At which pressure does the volume per atom of NbVSiN (R3m) come to 12.413 Å³, within 0.020 Å³? Calculations with PET-OMat-S in UPET answer this. Calculations can be run only at the following settings: 0, 1.5, 3, 4.5 and 6 GPa.

A first run at 4.5 GPa gives 12.507 Å³.
So far the result is too high. It is known that pressure lowers the volume per atom, and this points to 6 GPa as the next setting. That run gives 12.410 Å³.
With this result inside the tolerance, the search for 12.413 Å³ is complete after two runs.
An interpolation between the runs gives about 5.95 GPa as the setting for exactly 12.413 Å³.